**Finding the biaxial strain in the (001) plane that gives GaIn2P3 (Cm) a chosen minimum direct gap**

The goal is the biaxial strain in the (001) plane at which GaIn2P3 (Cm) has a minimum direct gap of 1.84 eV, to within 0.01 eV. Each run uses GLLB-SC in GPAW. The geometries come from an earlier relaxation with LDA. Calculations can be done for -1.5, -1, -0.5 and 0 % and for no other setting.

The first run, at −0.5 %, gives 1.78 eV. The value is too low, and one point gives no direction. A second run at −1 % gives 1.81 eV. A straight line through the last two runs reaches the target near −1.50 %. The nearest available setting is −1.5 %, which gives 1.84 eV. That is within the tolerance, so no further run is needed. Total: three runs.